The task is to determine the share of Sn replaced by Ag at which the density of In2AuSn2 (I4mm) reaches 10.083 g/cm³, within 0.090 g/cm³. This is addressed by calculations with PET-OMAD-S in UPET. Calculations are available only at the following settings: 0, 25, 50, 75 and 100 %.

The first run, at 75 %, gives 10.546 g/cm³. With the value too high and only one run available, the correct direction is unknown. A run at 100 % gives 11.057 g/cm³. From a straight line through the previous two points, the target should be reached at roughly 52 %. The next run, at 50 %, gives 10.056 g/cm³. The result agrees with the target of 10.083 g/cm³ within the tolerance, so no further runs are needed.